# Looking through crystals that contain niobium for a set value of shear modulus

We have 12 crystals that contain niobium and want the one whose shear modulus is 70.78 GPa, give or take 5.00 GPa. Using r2SCAN+rVV10 in VASP 6.6.1, we compute the shear modulus candidate by candidate.

From earlier calculations we already know the volume per atom of each candidate:

```
candidate         structure  volume per atom (Å³)
KNbO3      cubic perovskite                  12.7
Nb6AuPt                Pm-3                  17.6
NbC               rock salt                  11.4
Nb3Pt                 Pm-3n                  17.4
NbIr3            Cu3Au type                  14.9
NbB2                 P6/mmm                   9.3
NbRu3            Cu3Au type                  14.4
RbNbO3     cubic perovskite                  13.1
Nb3Au                 Pm-3n                  17.9
NbO                   Pm-3m                  12.4
NbFeSb         half-Heusler                  17.2
Hf3NbO8               Pm-3m                  10.5
```

The choice is guided by earlier results for crystals that contain niobium, in which those with a larger volume per atom mostly have a lower shear modulus.

1. We begin with NbFeSb, which gives 90.64 GPa.
2. Too high, so we move to a larger volume per atom and try Nb3Au (17.9 Å³), which gives 68.79 GPa.

That matches 70.78 GPa within the tolerance, so this crystal is our answer.